Problem: from 13 crystals of space group R3m, find a crystal with an entropy at 298 K of 45.53 J/(K·mol of atoms) (tolerance 1.00 J/(K·mol of atoms)). The entropy at 298 K is computed with PET-OMAD-S in UPET 0.3.1 for one candidate at a time. The mean atomic mass of each candidate is already known and listed below.

```
candidate  mean atomic mass (u)
Si3Ge                        39
B2SbAs                       55
Al2SbP                       52
ScGaAsP                      55
BeHgS2                       68
MgZnO2                       30
GeTe                        100
InAlSb2                      96
MgZnSe2                      62
AlInAs2                      73
ZnHgS2                       83
Cd2TeSe                     108
ZnBeTeSe                     70
```

Earlier results for crystals of space group R3m show that those with a higher mean atomic mass mostly have a higher entropy at 298 K. This guides the choice of candidates. First, B2SbAs is calculated, with an entropy at 298 K of 19.14 J/(K·mol of atoms). This is too low, so a crystal with a higher mean atomic mass is taken next: Cd2TeSe, with 108 u. It gives 45.35 J/(K·mol of atoms). This crystal is the one sought, and the search ends.